## Selecting crystals that contain caesium by their minimum direct gap

Calculations with HSE06@PBE in GPAW were used to find which of 17 crystals that contain caesium has a minimum direct gap of 5.0 eV, within 0.2 eV. We calculated one candidate at a time. The geometries come from an earlier relaxation with PBEsol. The mean atomic mass of each candidate is already known and is listed below.

```
candidate	mean atomic mass (u)
Cs2CdTe2O6 (R-3m)	66
Cs2Ge2I3Br3 (Cm)	103
CsRbSnI3Br3 (C2)	106
Cs2ZnS2O6 (R-3m)	45
Cs2Ag4IBrCl4 (Pm)	87
CsKIBr (P4mm)	95
Cs2PbSe3 (C2/m)	118
Cs2BaSnI6 (P4/m)	128
Cs2PbO3 (Cmcm)	87
CsYS2 (R-3m)	71
CsTlSn2Cl6 (P4/mmm)	79
CsSb4F13 (I-4)	48
CsF (rock salt)	76
Cs4SnS4 (P-43m)	87
Cs2CdSnCl6 (P4/mmm)	71
Cs2ZrI6 (Fm-3m)	124
Cs2SeI3Br3 (R3m)	107
```

In earlier results for crystals that contain caesium, crystals whose mean atomic mass is higher mostly have a smaller minimum direct gap. We rely on this trend when selecting candidates. The first calculation, for Cs2SeI3Br3, gave 2.1 eV. Since the value was below the target, we chose a crystal with a lower mean atomic mass. The choice was CsYS2, at 71 u, which gave 3.7 eV. To raise the result, the next candidate needed a lower mean atomic mass. CsSb4F13, with 48 u, gave 6.2 eV. From the last two results, a linear estimate puts the target at a mean atomic mass of roughly 59 u. Among those left, Cs2CdTe2O6 is nearest with 66 u. It yielded 4.9 eV. The search ended with Cs2CdTe2O6, which gave 4.9 eV and met the target of 5.0 eV.